To find the biaxial strain in the (0001) plane that gives SiO2 (P3_221) a volume per atom of 12.2 Å³ within 0.1 Å³, I ran PBEsol calculations in VASP 6.6.1. Settings other than -4.5, -3, -1.5 and 0 % cannot be run.

I started at 0 %, which gives 12.9 Å³.

The value so far is too high. Since stretching a crystal usually gives it more volume, the next run was −1.5 %, which gave 12.6 Å³.

A linear estimate through the last two runs gives about −3.5 %. −3 % is the nearest setting there, with 12.2 Å³.

The result is within the tolerance. The search is finished after three runs.